At what biaxial strain in the (100) plane does the volume per atom of CsPbBr2Cl (P4/mmm) reach 38.8 Å³, to within 0.1 Å³? We answer this with calculations using WC in SIESTA. In this exercise the calculations can be carried out only at the settings -1.6, -0.8, 0, +0.8 and +1.6 %, so the answer must be chosen from among these values.

At 0 %, the starting point, the result is 39.4 Å³.

So far the value is too high. Since stretching a crystal usually gives it more volume, the next setting should lie on the side that corrects this, and we therefore try -0.8 %, which gives 38.8 Å³. The run at -0.8 % gives 38.8 Å³, which is close enough to 38.8 Å³, so the search ends after two runs.